The task is to find a crystal with an electronic permittivity of 4.24, within 0.20, among 14 crystals of four elements. Calculations run one by one with PBE in Quantum ESPRESSO 7.5. Known minimum direct gaps from earlier calculations, listed by candidate:

| candidate | minimum direct gap (eV) |
|---|---|
| CsRbPtCl6 (F-43m) | 1.938 |
| Ba2LuNbO6 (Fm-3m) | 3.015 |
| Al3GaAs2P2 (Pmm2) | 1.473 |
| Be2AlN2Cl (P-6m2) | 2.034 |
| Ba2YTaO6 (Fm-3m) | 3.458 |
| RbKIBr (P4/mmm) | 3.992 |
| Sr2TaAlO6 (Fm-3m) | 3.663 |
| MgH4Cl2O2 (C2/m) | 5.452 |
| Ba2LaNbO6 (Fm-3m) | 3.112 |
| ZrSi4GeN8 (I-4) | 2.336 |
| CaMgAsI (Pmm2) | 1.351 |
| Mg3Zn2CdS6 (P3m1) | 1.899 |
| La2TiZnO6 (R-3) | 3.113 |
| LaAgSO (P4/nmm) | 1.336 |

For crystals of four elements, earlier results link minimum direct gap and electronic permittivity. A larger minimum direct gap mostly means a lower electronic permittivity. The next candidate is chosen on that basis.

Starting candidate: Ba2LaNbO6, with 4.81. The result is above the target. Ba2YTaO6 has a larger minimum direct gap (3.458 eV) and is tried next. It gives 4.57. Linear estimate: minimum direct gap about 3.934 eV. Closest left: RbKIBr, at 3.992 eV. Value: 2.62. The two latest results on a straight line point to a minimum direct gap near 3.548 eV. Of the remaining crystals, Sr2TaAlO6 is closest, with 3.663 eV. It gives 4.32. The target was 4.24. This crystal meets it. No further candidates are needed.